To find the biaxial strain in the (001) plane that gives HfTiB2 (P2_1/m) a density of 8.62 g/cm³ (within 0.01 g/cm³), we ran a series of PBE calculations in GPAW. Keep in mind that the calculations are available at -1, -0.5, 0, +0.5 and +1 % and at no other settings.

A first calculation at −0.5 % returns 8.69 g/cm³.

The current value is too high, and stretching a crystal usually lowers its density. This points to 0 % as the next setting. The run gives 8.62 g/cm³. This falls inside the tolerance, so no further runs are needed. In total the search took two runs.